## A hunt through crystals of three elements for a target formation energy

Among 11 crystals of three elements, we calculate the formation energy of one candidate at a time with MACE-MPA-0 in MACE 0.3.16, looking for one within 0.10 eV/atom of -1.03 eV/atom. From previous calculations, the candidates have these values of mean nearest-neighbour distance:

| candidate | structure | mean nearest-neighbour distance (Å) |
|---|---|---|
| Al3InSe4 | Pm-3m | 2.803 |
| Al4CuRh | P4/mmm | 2.532 |
| ZrNbN | P3m1 | 2.217 |
| ZnFe6Sn | P2/m | 2.486 |
| HfPbO3 | P4mm | 2.159 |
| Mg4ZnO5 | Immm | 2.125 |
| HfNbSi2 | Pmmn | 2.629 |
| TaGaO4 | P2/c | 1.951 |
| Ti3CN2 | P2_1/m | 2.112 |
| HfTi2O6 | I4/mmm | 2.116 |
| NiCu3Ir2 | P-3m1 | 2.569 |

Earlier results for crystals of three elements offer a useful guide: those with a larger mean nearest-neighbour distance mostly have a higher formation energy as well. First up is NiCu3Ir2, and its formation energy is 0.07 eV/atom. That is too high, so the next pick has a smaller mean nearest-neighbour distance: ZrNbN, at 2.217 Å. It gives -1.03 eV/atom. This is the crystal we were looking for.